Which shear strain between [11-20] and [0001] brings the mean nearest-neighbour distance of PtS2 (CdI2 type) to 2.4303 Å, within 0.0005 Å? Calculations with rVV10, done in the unnamed plane-wave code, settle this. The available settings are 0, +2.25, +4.5 and +6.75 %. No other setting can be run.

First run at 0 %. Result: 2.4335 Å. The value from the first run is too high. That run used an extreme setting, so only one direction is left. We take +4.5 % next. The result is 2.4270 Å.

The last two runs define a straight line. It meets the target near +2.2 %. The closest setting is +2.25 %, which gives 2.4305 Å. This is close enough. The search stops.